Target: an elastic constant C33 of 405.0 GPa (tolerance 10.0 GPa) among 10 crystals of space group R-3m. I run PBEsol in ABINIT on one candidate after another.

Earlier calculations give the following volume per atom for the candidates:

```
candidate  volume per atom (Å³)
CaPbF4                     15.2
ScAlN2                      9.7
ScGaN2                     10.3
MgZnSe2                    19.3
CdPbSe2                    25.2
KAsS2                      22.4
ScAlIn2N4                  11.2
Sc4C3                      15.7
MgGeO2                     11.3
ScInN2                     11.9
```

I go by a trend from earlier results for crystals of space group R-3m: the ones with a larger volume per atom mostly have a lower elastic constant C33. For ScInN2, the first candidate, the elastic constant C33 is 357.7 GPa. Below target, so I go to ScGaN2, with a smaller volume per atom of 10.3 Å³, and get 428.6 GPa. Linear estimate: a volume per atom of about 10.8 Å³. Among the remaining crystals ScAlIn2N4 comes closest at 11.2 Å³. It gives 407.2 GPa. This is the crystal sought. Search finished after three runs.